# Zr3TiO8 (I-42m): biaxial strain in the (001) plane required for a given volume per atom

Task: find the biaxial strain in the (001) plane at which Zr3TiO8 (I-42m) has a volume per atom of 11.55 Å³ (tolerance 0.02 Å³). Method: MACE-MPA-0, in MACE 0.3.16. The admissible settings are -1.5, -0.75, 0, +0.75 and +1.5 %, and no others.

First run, at +0.75 %: 11.66 Å³.

Result so far: too high. Known relation: stretching a crystal usually gives it more volume. Next setting accordingly: -0.75 %. Value: 11.44 Å³.

The last two runs, joined by a straight line, put the target near 0.00 %. Run at 0 %, the closest available: 11.55 Å³.

The target is 11.55 Å³, and this result is within the tolerance. Total: three runs.

Table of runs, in the order performed:

| strain (%) | volume per atom (Å³) |
|---|---|
| 0.75 | 11.66 |
| -0.75 | 11.44 |
| 0 | 11.55 |